The task is to find, among 10 crystals of space group Cmm2, one with a band gap of 2.324 eV within 0.090 eV. Candidates are calculated one after another using HSE06@PBE in GPAW. Each crystal structure was first relaxed with r2SCAN, and the calculations were then performed on the relaxed structures. The mean atomic mass needs no calculation, as it is known for all candidates. It is shown in the table below.

| candidate | mean atomic mass (u) |
|---|---|
| Hf2NbIrO8 | 64.17 |
| Mg2Sb3AsO12 | 37.82 |
| MgZn2CdTe2Se2 | 85.08 |
| Zn2CdHgTe2Se2 | 107.11 |
| Mg2BiSb3O12 | 45.27 |
| HfGeSn2O8 | 51.38 |
| Zn3CdTe2Se2 | 90.21 |
| Zn3CdTe2S2 | 78.48 |
| Mg2TaSb3O12 | 43.71 |
| ZrGeSn2O8 | 44.11 |

Previous work on crystals of space group Cmm2 shows that a higher mean atomic mass mostly comes with a smaller band gap, which gives us a sensible order in which to try the candidates.

The search begins with Mg2Sb3AsO12, for which the result is 2.979 eV. Since the value is too high, we try HfGeSn2O8, whose mean atomic mass is higher at 51.38 u. The result is 3.643 eV. This result for HfGeSn2O8 goes against the rule of thumb, moving away from the target. The mean atomic mass is evidently not the only factor, so the search goes on. Since the value is too high, we try MgZn2CdTe2Se2, whose mean atomic mass is higher at 85.08 u. The result is 1.722 eV. The last two results, joined by a straight line, point to a mean atomic mass near 74.52 u. We therefore try Zn3CdTe2S2 (78.48 u), the nearest remaining candidate, and obtain 1.495 eV. The rule of thumb fails here: Zn3CdTe2S2 lies further from the target than before. The mean atomic mass is not all that counts, and the search continues. Since the value is too low, we try Hf2NbIrO8, whose mean atomic mass is lower at 64.17 u. The result is 2.236 eV. The target of 2.324 eV is met within the tolerance, so this is the crystal we wanted.